**Strain along [100] under uniaxial stress as a control on the uniaxial stress of AlB6Sb7 (Cm)**

We sought the strain along [100] under uniaxial stress at which the uniaxial stress of AlB6Sb7 (Cm) reached 3.3 GPa to within 0.3 GPa, using PBE calculations in VASP. The search was limited to the settings for which runs were possible, namely -2.4, -1.2, +1.2 and +2.4 %.

A first run at −1.2 % gave −1.7 GPa. The value was too low. Since more stretching needs more tensile stress, the next run used +2.4 %, which gave 3.4 GPa. It was within the tolerance, so the search stopped there. Between the runs, interpolation gave about +2.33 % for exactly 3.3 GPa.